This section searches 9 crystals that contain zinc for a Debye temperature of 163.7 K, with a tolerance of 10.0 K. The Debye temperature of each candidate is computed in turn with the unnamed plane-wave code at the PBEsol level. Values of the volume per atom from earlier calculations are available for the candidates and are summarised below.

| candidate | volume per atom (Å³) |
|---|---|
| SrZnSn2O6 (R3) | 12.8 |
| ZnAlCuSe3 (Cm) | 21.7 |
| Zn3HgSeS3 (R3m) | 21.4 |
| MgZnF4 (I4_1md) | 11.3 |
| HfZn4SiO8 (I-4) | 12.4 |
| Mg2ZnO3 (P2_1/m) | 9.5 |
| Zn2CdHg2Te5 (Imm2) | 31.7 |
| Zn3Pt (P-6m2) | 14.3 |
| Zn2HgTe3 (P6_3mc) | 30.0 |

Among crystals that contain zinc, a larger volume per atom has mostly gone together with a lower Debye temperature in earlier results, and the choice was made accordingly. The first candidate is ZnAlCuSe3, with a Debye temperature of 286.5 K. Too high a value calls for a larger volume per atom. The next candidate, Zn2HgTe3 with 30.0 Å³, gives 182.9 K. A straight line through the last two results puts the target at a volume per atom of about 31.5 Å³. Of the crystals left, Zn2CdHg2Te5 comes nearest, at 31.7 Å³, and gives 168.0 K. The target is met by Zn2CdHg2Te5, with a value of 168.0 K.